**A search through crystals that contain arsenic for a given effective hole mass**

Among 10 crystals that contain arsenic, the search looks for one whose effective hole mass comes to 0.221 mₑ, give or take 0.020 mₑ, calculating candidates one by one with PBEsol in FLEUR. The geometry of each crystal came from an earlier relaxation with r2SCAN, a method other than the one used for the values here. Earlier calculations already provide the minimum direct gap of each candidate, listed in the table below.

| candidate | minimum direct gap (eV) |
|---|---|
| AlGaAsP (R3m) | 1.178 |
| TiRhAs (half-Heusler) | 1.633 |
| AlGa2As2P (P3m1) | 0.996 |
| AlInAsP (P3m1) | 0.748 |
| GaAs (zinc blende) | 0.398 |
| Ba2TaAsO6 (Fm-3m) | 2.299 |
| SrCa2As2 (P-3m1) | 1.657 |
| Li2ScAsS4 (C2/m) | 1.817 |
| Al3SbAs2 (P3m1) | 0.659 |
| Al2InAsP2 (P3m1) | 1.567 |

Among crystals that contain arsenic, the minimum direct gap and the effective hole mass tend to rise together in earlier results, so a larger minimum direct gap points to a larger effective hole mass. This helps decide where to look.

The search starts with Li2ScAsS4, which gives 0.730 mₑ.

Being too high, the result points towards a smaller minimum direct gap, so Al3SbAs2 is tried next. Its minimum direct gap is 0.659 eV, and it yields 0.225 mₑ.

This result is close enough to the target of 0.221 mₑ, which makes this crystal the one sought.